# A scan over the biaxial strain in the (001) plane to reach a wanted volume per atom for PdH (rock salt)

This search asks which biaxial strain in the (001) plane gives PdH (rock salt) a volume per atom of 8.35 Å³, within 0.01 Å³. The calculations are done with PBEsol in SIESTA 5.4.2. Runs can be done at -0.8, 0, +0.8 and +1.6 %, but not at any setting in between or beyond.

We start at 0 % and get 8.39 Å³. The current result is too high. Given that stretching a crystal usually gives it more volume, the setting -0.8 % is the sensible next step, and it yields 8.35 Å³. That meets the target of 8.35 Å³. The search is complete after two runs.